## Crystals that contain oxygen: search for a set volume per atom

The target was a volume per atom of 10.615 Å³, within 0.100 Å³, among 10 crystals that contain oxygen. Each candidate was calculated separately with PET-OMat-S in UPET. For all candidates, the mean atomic mass had been known in advance:

| candidate | structure | mean atomic mass (u) |
|---|---|---|
| Zr2HfNbO8 | P-4m2 | 48 |
| Hf3GeO8 | P2/m | 61 |
| Ti3VO8 | Immm | 27 |
| Li3NbFe3O8 | R-3m | 27 |
| GeO2 | P3_121 | 35 |
| YVO3 | cubic perovskite | 38 |
| LaNiO3 | cubic perovskite | 49 |
| TiO2 | I4_1/amd | 27 |
| Ba2TiPbO6 | Fm-3m | 63 |
| Hf3SnO8 | Immm | 65 |

The choice of candidates followed earlier results for crystals that contain oxygen, in which a higher mean atomic mass mostly came with a larger volume per atom.

The first candidate was Hf3SnO8, with a volume per atom of 12.701 Å³. Since the value was above the target, the search moved to a lower mean atomic mass with YVO3, at 38 u, which gave 11.771 Å³. This was too high, so a crystal with a lower mean atomic mass came next: Li3NbFe3O8, with 27 u. It gave 10.653 Å³. Li3NbFe3O8 gave 10.653 Å³, which met the target of 10.615 Å³, and the search ended after three runs.